The task was to determine at which biaxial strain in the (001) plane ZnI2O6 (P2_1) has a volume per atom of 14.111 Å³ to within 0.030 Å³. I answered it with PBEsol runs in VASP. I can only run calculations at the following settings: -1.5, -0.75, 0, +0.75 and +1.5 %.

Starting point: -1.5 %, result 13.975 Å³.
The last value was too low. Because stretching a crystal usually gives it more volume, I chose -0.75 % for the next run, and it gave 14.100 Å³.
The result lies within the tolerance of the target, so no further runs are needed.